We look for the biaxial strain in the (110) plane that brings the mean nearest-neighbour distance of ZnGeP2 (I-42d) to 2.3246 Å, allowing a tolerance of 0.0020 Å. The calculations use PBEsol in VASP. Since calculations could be done at -1.5, -1, -0.5 and 0 % only, the question must be answered among these values.

At 0 %, the starting point, the result is 2.3359 Å. -0.5 % is the next choice: the value is too high, and stretching a crystal usually moves its atoms apart. It yields 2.3281 Å. Still short of the target, we push on to -1.5 %, where the result is 2.3132 Å. Since the target falls between the values at -1.5 % and -0.5 %, we try -1 %, which lies in between, and obtain 2.3205 Å. The target of 2.3246 Å lies between the results for -1 % and -0.5 %, which are neighbouring settings, but neither result is within the tolerance. The closer of the two is -0.5 %, at 2.3281 Å. A straight line between them would reach the target at about -0.73 %.